Finding a crystal with the right effective electron mass among crystals that contain scandium

We have 12 crystals that contain scandium, and we want the one whose effective electron mass comes to 0.250 mₑ, give or take 0.060 mₑ. Each candidate gets its own PBE calculation in VASP 6.6.1. Earlier calculations give us the band gap of every candidate, as listed here:

```
candidate,band gap (eV)
Sc2O3 (R-3c),4.14
ScNbSn2O6 (Amm2),2.36
LaSc2BiO6 (P4/mmm),1.76
Ca3Sc2N4 (C2/c),2.27
ScAl2InN4 (P-42m),2.23
Ba2ScTaO6 (Fm-3m),3.02
LaScAl2O6 (I-42m),3.06
ScCuSe2 (I-42d),1.12
Na2ScPCO7 (P2_1/m),4.47
ScGa6InN8 (R-3m),0.65
Sc2GaN3 (Immm),0.87
YSc4Al2InN8 (Cm),2.17
```

Earlier results give a useful rule for crystals that contain scandium: where the band gap is larger, the effective electron mass is mostly larger as well. We let this guide the choice.

Our first choice is Sc2GaN3, and we get 0.386 mₑ.

The result exceeds the target, so a smaller band gap is needed. ScGa6InN8 has 0.65 eV and gives 0.248 mₑ.

This is the one, so we stop the search here.